At which strain along [100] under uniaxial stress does the uniaxial stress of CuAgSnSe3 (Cm) reach -0.371 GPa, within 0.090 GPa? This is answered here by calculations with PBE+D3 in CP2K 2026.2. For reference, the available settings are -1.5, -0.75, +0.75 and +1.5 %, and no others.

The first run, at -1.5 %, gives -0.870 GPa.

The value so far is too low. Since more stretching needs more tensile stress, the next run moves to -0.75 %, which gives -0.424 GPa.

This falls within the tolerance, so the search is complete.